For FeCoNi (I4mm), the pressure that brings the lattice parameter a to 2.487 Å within 0.003 Å was sought through calculations with MACE-MPA-0 in MACE 0.3.16. No settings other than 0, 4, 8, 12 and 16 GPa can be used in the calculations.

The calculation at 0 GPa, the first of the series, gave 2.506 Å. The result up to this point was too high. This, together with the fact that pressure usually shortens the lattice parameters, led to 4 GPa being calculated next, and 2.487 Å was obtained. This lies within the tolerance, and the search was ended after two runs.